At which biaxial strain in the (001) plane does the Drude plasma energy of LaS (rock salt) reach 5.736 eV, within 0.009 eV? We answer this with PBE calculations in VASP. We can only run the calculation at the following settings: -2.4, -1.6, -0.8 and 0 %.

The starting run at −1.6 % comes out at 5.800 eV. That is too high, and from a single run we cannot tell which way to go. A second run at 0 % gives 5.681 eV.

From the last two runs, a straight line suggests −0.74 %. We take the nearest available setting, −0.8 %, and obtain 5.731 eV. Since this lies within the tolerance, we stop here.